# Search for a target density among crystals of space group P6_3/mmc

The search seeks, among 13 crystals of space group P6_3/mmc, one with a density of 2.79 g/cm³ to within 0.40 g/cm³, calculating each candidate in turn with rSCAN in VASP. Known values of mean atomic mass for the candidates are as follows.

| candidate | mean atomic mass (u) |
|---|---|
| MgSe2 | 60.75 |
| K3Sb | 59.76 |
| Ru3W | 121.76 |
| TaSn | 149.83 |
| Nb2GeC | 67.61 |
| WMoN2 | 76.95 |
| V2GeC | 46.63 |
| Ag3As | 99.63 |
| YN | 51.46 |
| CaIn2 | 89.91 |
| Li3As | 23.94 |
| Ge | 72.63 |
| Al | 26.98 |

Candidates are selected according to a trend among crystals of space group P6_3/mmc: earlier results show that a higher mean atomic mass mostly goes with a higher density.

The first calculation, of Ag3As, yields 8.78 g/cm³.

To lower the result, V2GeC, with a lower mean atomic mass of 46.63 u, is calculated next: 6.60 g/cm³.

The value is too high. Li3As is calculated next, because its mean atomic mass of 23.94 u is lower. The result is 2.49 g/cm³.

The search ends here, as this crystal fulfils the requirement.